Which of these 12 crystals that contain lead has a minimum direct gap of 3.269 eV, within 0.090 eV? We find out by running PBEsol in Quantum ESPRESSO on one candidate at a time.

Earlier calculations already give the formation energy of each candidate, so we list them here.

| candidate | formation energy (eV/atom) |
|---|---|
| Hf2SnPb3O9 (P4mm) | −2.2440 |
| Zn5PbSe3S3 (Cm) | −0.6114 |
| CdPb3Te4 (R-3m) | −0.3404 |
| CaZr3Pb2O9 (Amm2) | −2.7948 |
| CaPbO2 (Pmma) | −1.9853 |
| CaHf2PbO6 (Amm2) | −3.0228 |
| ScTaPb2O6 (Amm2) | −2.4276 |
| SrHfSnPbO6 (P4/mmm) | −2.4474 |
| Ba3V4Pb3S16 (C2/m) | −0.9997 |
| ZrTi2Pb3O9 (Cmmm) | −2.4089 |
| NbInPb2O6 (P4/mmm) | −1.7916 |
| ZrHfPb2O6 (Fm-3m) | −2.5541 |

Earlier results for crystals that contain lead show that those with a higher formation energy mostly have a smaller minimum direct gap. We use that to pick which candidate to try.

We begin with Hf2SnPb3O9 and get 2.589 eV. That is too low, so we pick a crystal with a lower formation energy: CaHf2PbO6, at −3.0228 eV/atom, which gives 3.294 eV. That is the one we want, so we stop the search after two runs.